The question here is at which biaxial strain in the (010) plane the strain normal to the plane of SiGe7 (Cm) comes to -0.42 %, to within 0.08 %. Calculations with r2SCAN in GPAW 26.7.0 are used to find it. Calculations can be run only at the settings -2, -1, +1 and +2 %.

At -2 %, the first calculation yields 0.92 %. We know that a crystal that is stretched in a plane usually gets thinner across it. With the current value too high, this points to +1 % as the next setting, and the run there gives -0.37 %. That lies close enough to the target of -0.42 %, and the search is complete after two runs.